**Screening crystals of two elements for a prescribed Drude plasma energy**

Among 13 crystals of two elements, we seek one with a Drude plasma energy of 3.07 eV within 0.20 eV. The Drude plasma energy is calculated for one candidate at a time with PBE+D3(BJ) in VASP. The Fermi velocity of each candidate, known from earlier calculations, is listed below.

| candidate | structure | mean Fermi velocity (×10⁵ m/s) |
|---|---|---|
| TaO2 | R-3m | 3.1 |
| SbI2 | I4/mmm | 5.5 |
| LaI2 | I4/mmm | 4.3 |
| PdTe2 | CdI2 type | 6.8 |
| LuAg | CsCl type | 6.2 |
| InAs | P4/nmm | 5.1 |
| GaAg | WC type | 11.6 |
| ScCl | R-3m | 0.9 |
| TiTe2 | CdI2 type | 4.6 |
| Ca2P | R-3m | 2.8 |
| ZrF | R-3m | 2.4 |
| InSb | P4/nmm | 6.3 |
| MoCl | R-3m | 2.4 |

Earlier results for crystals of two elements show that those with a higher Fermi velocity mostly also have a higher Drude plasma energy. This tendency guides the choice of candidates. For the first candidate, Ca2P, the calculation yields 2.22 eV. With the result too low, LaI2 is selected for its higher Fermi velocity (4.3 ×10⁵ m/s). Its calculated value is 2.45 eV. This result is too low, so a crystal with a higher Fermi velocity is chosen next: InAs, with a Fermi velocity of 5.1 ×10⁵ m/s. It gives 3.06 eV. With this result, the desired crystal has been found after three runs in total.